Which of 13 crystals of space group I4mm that contain oxygen has a mean nearest-neighbour distance of 2.0431 Å, to within 0.0100 Å? To answer this, the mean nearest-neighbour distance is calculated for one candidate at a time, with SevenNet-0 in SevenNet 0.13.0.

For each candidate we already know the mean atomic mass, as listed below.

| candidate | mean atomic mass (u) |
|---|---|
| CeCdCuO4 | 54.30 |
| HfSnPb2O6 | 80.76 |
| Ba3SrZr2Pb2O12 | 64.42 |
| SrTi2PbO6 | 48.65 |
| SrLaInO4 | 57.91 |
| SrCaTi2O6 | 31.94 |
| ZrSnPb2O6 | 72.03 |
| SnPbSO2 | 77.99 |
| TiSnPb2O6 | 67.70 |
| SrLi2TaNbO7 | 40.61 |
| ZrGe2SnO6 | 45.12 |
| HfTiPb2O6 | 73.68 |
| CdCu2GeO4 | 47.02 |

Among crystals of space group I4mm that contain oxygen, a higher mean atomic mass has mostly gone together with a larger mean nearest-neighbour distance in earlier results, and this is used to choose among the candidates.

We start with HfTiPb2O6. Its mean nearest-neighbour distance is 2.0669 Å.

As the result lies above the target, the next choice is ZrSnPb2O6, with a lower mean atomic mass of 72.03 u. It gives 2.1663 Å.

With ZrSnPb2O6 the value moved in the wrong direction, which shows that mean atomic mass does not decide everything. The search continues. Since the value exceeds the target, the next candidate should have a lower mean atomic mass. This is CeCdCuO4, at 54.30 u, which yields 2.1301 Å.

That is too high, so the next candidate is a crystal with a lower mean atomic mass: SrLi2TaNbO7, whose mean atomic mass is 40.61 u. It gives 2.0488 Å.

Since this agrees with 2.0431 Å, the crystal sought has been found, after four runs.